Out of 11 crystals that contain nickel, we look for one with a bulk modulus of 175.87 GPa, within 4.00 GPa, and compute the bulk modulus one candidate at a time with LDA in CP2K.

From earlier calculations we already have the formation energy of each candidate, and we put them in a table.

| candidate | formation energy (eV/atom) |
|---|---|
| Ni4Te3Se (P4mm) | -0.1149 |
| LaNi2Cu3 (Cmmm) | -0.1948 |
| TiNiSi (half-Heusler) | -0.8240 |
| Co2NiTe4 (spinel) | -0.1404 |
| AlNi (CsCl type) | -0.6961 |
| NiS (rock salt) | -0.3996 |
| ZnNiSn2 (P-3m1) | -0.1065 |
| CoNiGe4 (R-3m) | -0.1492 |
| Ni2Sn (P6_3/mmc) | -0.0888 |
| ZrNi3 (Cu3Au type) | -0.4673 |
| CoNi4Si10 (I4/m) | -0.4376 |

For crystals that contain nickel, earlier results tell us something useful: when the formation energy is higher, the bulk modulus is mostly lower. So we let the formation energy steer the search.

We try Co2NiTe4 first and find 106.18 GPa. The result is below the target, so we go for a lower formation energy. With ZrNi3, at -0.4673 eV/atom, we get 215.28 GPa. A straight line through the last two results aims at a formation energy near -0.3492 eV/atom. So we run NiS, whose formation energy of -0.3996 eV/atom is the closest left, and get 170.48 GPa. If we draw a straight line through the last two points, the target sits near a formation energy of -0.4077 eV/atom. The closest remaining candidate is CoNi4Si10, at -0.4376 eV/atom, and it gives 173.10 GPa. That is the one we want, so we stop the search after four runs.